I look for the pressure that gives YbGeP2 (P3m1) a Fermi velocity of 1.48 ×10⁵ m/s, within 0.03 ×10⁵ m/s. Method: PBEsol, run in FLEUR. The available settings are 0, 1, 2 and 4 GPa, and nothing in between.

The first run, at 0 GPa, gives 1.38 ×10⁵ m/s. I started at one end of the available settings and the value was too low. Every remaining setting lies on one side. With 1 GPa the value is 1.41 ×10⁵ m/s.

The last two points, joined by a straight line, put the target near 3.3 GPa. Closest available: 4 GPa. It gives 2.80 ×10⁵ m/s. The results at 1 GPa and 4 GPa bracket the target. At 2 GPa, between them, I get 1.48 ×10⁵ m/s. This is close enough to 1.48 ×10⁵ m/s. The search ends after four runs.

The runs described above, in the order they were made:

```
pressure (GPa)  mean Fermi velocity (×10⁵ m/s)
0                                         1.38
1                                         1.41
4                                         2.80
2                                         1.48
```